At what share of As replaced by Sb is the band gap of AlInAsP (P3m1) 1.1 eV, to within 0.1 eV? We find out with LAK calculations in VASP. The crystal structures come from an earlier relaxation with PBE. Runs are possible only at 0, 33.3, 66.7 and 100 %.

The first try uses 0 % and yields 1.6 eV. The first run uses the setting at one end of the range and gives a value that is too high. Only settings on one side remain, so 66.7 % comes next. It gives 0.5 eV. A linear estimate places the target at about 30 %. Since 33.3 % is the nearest available setting, the next run uses it and gives 1.1 eV. With this result inside the tolerance, the search ends. It takes three runs in all.